### Finding the pressure that gives Ga2TeSe (P3m1) the wanted lattice parameter c

We want to find the pressure at which Ga2TeSe (P3m1) has a lattice parameter c of 30.6614 Å, give or take 0.1000 Å. To find it, we run r2SCAN+D3(BJ) in VASP 6.6.1. Runs exist for 0, 2, 4 and 6 GPa. Those are the only settings we can pick from.

So first we try 0 GPa. That gives 32.9243 Å. The current value is too high. It is known that pressure usually shortens the lattice parameters. Following that, the next setting is 4 GPa, with a result of 31.0866 Å. The last step helped but didn't get us there, so we push on to 6 GPa, which gives 30.6341 Å. That is within the tolerance, so the search ends here, after three runs. For exactly 30.6614 Å, interpolation between the runs gives a setting of about 5.88 GPa.